**Locating the target electron affinity in a screen of films that contain aluminium**

The task is to find, among 17 films that contain aluminium, one with an electron affinity of 5.05 eV within 0.08 eV. The electron affinity is calculated with LDA in GPAW 26.7.0, candidate by candidate. The structures used here had been relaxed with r2SCAN. Known band gap of the candidates, from earlier calculations:

```
candidate          crystal structure    film  band gap (eV)
AlGa2P3(100)                      C2  11.6 Å           1.13
Ga3AlAs4(11-20)                 P3m1  10.0 Å           1.30
Al2GaN3(11-20)                 P-3m1   8.7 Å           0.60
Al2Ga2AsP3(010)                   Cm   9.8 Å           0.91
Al2GaAs2P(010)                  Imm2   5.9 Å           0.50
Al3BiSbAs(11-20)                P3m1   4.3 Å           1.56
AlGa2Sb3(11-20)                 P3m1   4.4 Å           1.14
AlGa2N3(100)                  Cmc2_1  14.2 Å           2.38
AlPO4(110)                    C222_1  10.2 Å           5.16
AlSb(11-20)                 wurtzite  13.0 Å           1.05
Al2SiGeO7(010)                    Cm   3.9 Å           1.02
AlGeP(11-20)                    P3m1   9.8 Å           0.38
AlGa2SbAs2(11-20)               P3m1   6.2 Å           0.23
AlB3P2N2(010)                     Cm   7.6 Å           0.75
Al3Ga2P5(010)                     Cm   5.8 Å           0.44
AlBN2(11-20)                    P3m1   5.7 Å           2.40
AlGaSbAs(11-20)                  R3m   4.2 Å           1.52
```

In earlier results for films that contain aluminium, the electron affinity is mostly smaller where the band gap is larger. This is used to pick candidates.

The first candidate is Al2SiGeO7(010), with an electron affinity of 4.82 eV. The result is below the target, so the next candidate has a smaller band gap. Al2GaN3(11-20), at 0.60 eV, gives 4.36 eV. The result for Al2GaN3(11-20) moved away from the target, against the rule of thumb, so band gap is not all that counts. The search continues. Since the value is too low, we pick AlGa2SbAs2(11-20), whose band gap is smaller at 0.23 eV. The result is 5.00 eV. That matches the target of 5.05 eV, so this crystal is the one sought. The search ends after three runs.